The target is an effective electron mass of 0.63 mₑ, with a tolerance of 0.02 mₑ, and the candidates are 8 crystals that contain tin. Their effective electron mass is calculated individually with PBEsol in GPAW 26.7.0. From earlier calculations, the minimum direct gap of the candidates is as follows.

| candidate | structure | minimum direct gap (eV) |
|---|---|---|
| ZnSnBr6 | R-3 | 0.9 |
| Si2GeSnO8 | P3 | 3.4 |
| Ta2Sn2Pb4O13 | Imm2 | 1.8 |
| BaSnTe2 | R-3m | 1.2 |
| Hf3SnO8 | Pmm2 | 2.8 |
| Cs4SnPbCl12 | P4/mmm | 1.6 |
| Ge3Sn3N8 | P-6 | 0.8 |
| Ba3Ti2SnO9 | P4/mmm | 2.0 |

Earlier results for crystals that contain tin show that those with a larger minimum direct gap mostly have a larger effective electron mass. This guides the choice of the next candidate. Starting with BaSnTe2, one obtains 0.19 mₑ. Being below the target, the result points to a crystal with a larger minimum direct gap. For Si2GeSnO8, with 3.4 eV, the calculation gives 0.62 mₑ. Since this crystal matches the target of 0.63 mₑ, the search concludes with it.